# Finding the biaxial strain in the (0001) plane that gave Y2O3 (P-3m1) a set band gap

Calculations with HSE06 in the unnamed plane-wave code were used to find the biaxial strain in the (0001) plane that brought the band gap of Y2O3 (P-3m1) to 5.63 eV, within 0.01 eV. Before these runs, the structures had been relaxed using r2SCAN. Settings available for the runs: 0, +0.8, +1.6 and +2.4 %. Nothing in between could be run.

Run 1 was made at 0 % and gave 5.75 eV.

The result of the first run, made at an end of the range of settings, was too high. That left only the settings on one side. +1.6 % was tried next and gave 5.63 eV.

This result was close enough to the target of 5.63 eV, within the tolerance, and the search was finished.